This section reports on a search for the pressure at which Pb2SeS (R-3m) attains a density of 7.881 g/cm³, with a tolerance of 0.030 g/cm³. All runs use PET-OMat-S in UPET 0.3.1. Runs are possible at 0, 1.5, 3 and 4.5 GPa and at no other settings.

The initial run was made at 0 GPa and produced 7.648 g/cm³. The value obtained so far is too low. Since pressure raises the density, the next run was made at 3 GPa, which gives 8.083 g/cm³. On a straight-line estimate through the last two results, the target lies at about 1.6 GPa. The next run was therefore made at 1.5 GPa, the nearest possible setting, and gave 7.875 g/cm³. This lies within the tolerance of the target, and the search is concluded after three runs.